## Choosing the biaxial strain in the (001) plane that gives AlGa2InSb4 (Pmm2) a target minimum direct gap

The task in this exercise is to find the biaxial strain in the (001) plane that brings the minimum direct gap of AlGa2InSb4 (Pmm2) to 0.590 eV, to within 0.004 eV, using r2SCAN as implemented in VASP. Calculations are available only at the following settings: -2.4, -1.6, -0.8 and 0 %.

The first run, at 0 %, gives 0.527 eV.

Since the opening run sat at an end of the available settings and fell short of the target, the search can move in one direction only. The next candidate is −1.6 %, which yields 0.590 eV. The search ends at −1.6 % with 0.590 eV, after two runs.